# Ru (hcp): finding the pressure for a given density

The task is to find the pressure at which Ru (hcp) has a density of 12.168 g/cm³, within 0.020 g/cm³. The runs use SevenNet-0 in SevenNet 0.13.0. Only the following settings are available: 0, 2.5, 5, 7.5 and 10 GPa.

First run: 0 GPa, giving 12.031 g/cm³. Because pressure raises the density and the current value is too low, the next setting to try is 2.5 GPa. This yields 12.132 g/cm³. Not far enough yet. Continuing in the same direction, the run at 5 GPa gives 12.234 g/cm³. Neighbouring settings 2.5 GPa and 5 GPa bracket the target 12.168 g/cm³. Both results miss the tolerance. So no available setting works. The nearest result belongs to 2.5 GPa: 12.132 g/cm³. Interpolating linearly gives about 3.4 GPa.